**Search for the pressure that gives Ti3SnPb2O9 (P4/mmm) a target lattice parameter a**

At which pressure does Ti3SnPb2O9 (P4/mmm) have a lattice parameter a of 3.9447 Å? A deviation of up to 0.0030 Å is accepted. The search uses MACE-MPA-0 calculations run in MACE. Runs are possible only at the following settings: 0, 2, 4 and 8 GPa.

At 0 GPa, the first run gives 3.9666 Å. The last result was too high. It follows from physics that pressure usually shortens the lattice parameters. The search accordingly proceeds to 2 GPa. The run gives 3.9523 Å.

By a straight line through the last two points, the target lies near 3.1 GPa. 4 GPa is the nearest setting available. It yields 3.9388 Å. The search ends without a match. The target, 3.9447 Å, falls between the results for 2 GPa and 4 GPa. These two settings are adjacent. Neither lies within the tolerance. The best result is 3.9388 Å, obtained with 4 GPa. Interpolating linearly gives about 3.1 GPa.

Below, the runs are listed in the order in which they were carried out.

```
pressure (GPa)   a (Å)
0               3.9666
2               3.9523
4               3.9388
```